## Crystals that contain indium: a search by minimum direct gap

Among 12 crystals that contain indium, we want one whose minimum direct gap comes to 3.01 eV, within 0.10 eV. The calculations use r2SCAN+rVV10 in VASP 6.6.1, one candidate at a time. Before these calculations, the crystal structures had been relaxed with a different method, PBEsol. For every candidate, the mean atomic mass is known in advance:

| candidate | structure | mean atomic mass (u) |
|---|---|---|
| ScIn3O6 | R3 | 49 |
| AlGaInN3 | Cc | 42 |
| AlGaInN3 | Cm | 42 |
| AlGaIn2N4 | Pm | 48 |
| Al2GaInSb4 | Pm | 91 |
| Ga3InN4 | Pmn2_1 | 48 |
| Al5Ga2InSb2As6 | Pm | 68 |
| ScInO3 | R3c | 42 |
| ScGa2InO6 | R3 | 40 |
| AlIn2As3 | Imm2 | 80 |
| Al6GaInN8 | Pm | 29 |
| AlIn2As3 | P3m1 | 80 |

For crystals that contain indium, a higher mean atomic mass mostly goes with a smaller minimum direct gap, as earlier results show. That helps us decide which candidate to try.

The first candidate is ScIn3O6, which gives 2.90 eV. That is too low, so next we try a crystal with a lower mean atomic mass: AlGaIn2N4, whose mean atomic mass is 48 u. It gives 0.88 eV. This time the rule of thumb did not work: the result for AlGaIn2N4 moved away from the target. Other things besides the mean atomic mass matter, and the search goes on. Since the result is too low, the next candidate should have a lower mean atomic mass. We take Al6GaInN8 (29 u) and get 2.96 eV. That is the crystal we wanted. The search ends here.